Let's find the number of layers at which the band gap of PbI2 (P6_3mc) hits 2.524 eV, within 0.020 eV. We use VASP with rev-vdW-DF2 for each run. Keep in mind that runs are possible only at 1, 2, 3 and 4 layers, and at no other setting.

We begin at 4 layers, which gives 2.221 eV. Starting at the edge of the available settings gave a value below what we want. Nothing lies past that edge, so the search can only continue inward, with 2 layers. That run gives 2.386 eV. That step went the right way but not far enough, so we go on to 1 layer. It gives 2.527 eV. Close enough, so no further runs are needed.